Matching a wanted bulk modulus among crystals with the cubic Laves structure

The task is to find, among 11 crystals with the cubic Laves structure, a crystal whose bulk modulus is 142.8 GPa to within 8.0 GPa. Each candidate is calculated in turn with r2SCAN, using the unnamed plane-wave code.

Earlier calculations already give the mean nearest-neighbour distance for each candidate, as listed in the following table.

```
candidate  mean nearest-neighbour distance (Å)
ScIr2                                     2.75
CsBi2                                     3.66
MgAg2                                     2.89
NaPt2                                     2.81
ThMg2                                     3.20
RbBi2                                     3.61
V2Mo                                      2.61
HfNi2                                     2.57
TiZn2                                     2.65
KBi2                                      3.57
ThIr2                                     2.87
```

We can guide the search with a trend seen in earlier results for crystals with the cubic Laves structure: where the mean nearest-neighbour distance is larger, the bulk modulus is mostly lower.

The calculation for ScIr2, our first candidate, yields 235.9 GPa. Too high. A crystal with a larger mean nearest-neighbour distance should bring us closer, so we try ThMg2 with 3.20 Å, which gives 51.5 GPa. A straight line through the last two results puts the target at a mean nearest-neighbour distance of about 2.98 Å. Nearest remaining: MgAg2 (2.89 Å), which gives 78.9 GPa. That falls short of the target, so we move to NaPt2, which has a smaller mean nearest-neighbour distance of 2.81 Å. The calculation gives 138.7 GPa. This crystal is therefore the one we were looking for, and the search ends here.